The question is which of 9 crystals of two elements has a basal-plane product of resistivity and mean free path of 55.818 ×10⁻¹⁶ Ω m², within 2.000 ×10⁻¹⁶ Ω m². The basal-plane product of resistivity and mean free path is calculated with PBE+rVV10L in VASP 6.6.1, one candidate at a time.

From earlier calculations we already know the volume per atom of each candidate:

| candidate | volume per atom (Å³) |
|---|---|
| MoB2 (P6/mmm) | 8.781 |
| NbAl3 (I4/mmm) | 15.912 |
| TiAl (P4/mmm) | 16.110 |
| AlCu (P4/mmm) | 13.457 |
| NbB2 (P6/mmm) | 9.232 |
| TaAl3 (I4/mmm) | 15.864 |
| TaB2 (P6/mmm) | 9.200 |
| NbP (WC type) | 15.896 |
| NbC (WC type) | 11.552 |

For crystals of two elements, previous results suggest that the volume per atom and the basal-plane product of resistivity and mean free path tend to rise together. So a candidate with a larger volume per atom is likely to have a larger basal-plane product of resistivity and mean free path as well. The calculation for NbB2, the first candidate, gives 6.097 ×10⁻¹⁶ Ω m². That is too low, so the next candidate should have a larger volume per atom: TaAl3, with 15.864 Å³. It gives 55.689 ×10⁻¹⁶ Ω m². So this crystal is the one, found after two runs.